### Dependence of the volume per atom of TaNb3P4 (Pmm2) on the biaxial strain in the (010) plane

A search was made for the biaxial strain in the (010) plane at which the volume per atom of TaNb3P4 (Pmm2) equals 15.75 Å³ to within 0.04 Å³, using MACE-MPA-0 as implemented in MACE 0.3.16. Only the settings -1.2, 0, +1.2 and +2.4 % can be examined, as the runs are restricted to these values.

At 0 %, the initial run yields 15.51 Å³. It is known that stretching a crystal usually gives it more volume. As the result so far was too low, the search continued with +2.4 %, yielding 16.01 Å³.

From the last two runs, a linear estimate puts the target at roughly +1.2 %. The closest setting that can be used is +1.2 %, where the value is 15.75 Å³. This lies within the tolerance, and the search ended there.